LiTaO3 (R3c): finding the biaxial strain in the (0001) plane that gives a chosen density

Which biaxial strain in the (0001) plane gives LiTaO3 (R3c) a density of 7.029 g/cm³, within 0.020 g/cm³? To find out, we ran PBE calculations in VASP at several settings. Only the settings -2.4, -1.2, 0, +1.2 and +2.4 % were available for the runs.

The first run, at 0 %, gives 7.226 g/cm³. With the value too high, the choice of the next setting follows from the fact that stretching a crystal usually lowers its density. Accordingly, +1.2 % is tried next, and it yields 7.104 g/cm³.

Drawing a straight line through the two most recent points gives roughly +1.9 % for the target. The closest setting we can use is +2.4 %, and it yields 6.982 g/cm³. The target of 7.029 g/cm³ lies between the results for +1.2 % and +2.4 %. These are neighbouring settings, and neither is within the tolerance, so the search stops without a match. Of the two, +2.4 % is closer, at 6.982 g/cm³. Drawing a straight line between the results, the target would be reached at about +1.9 %.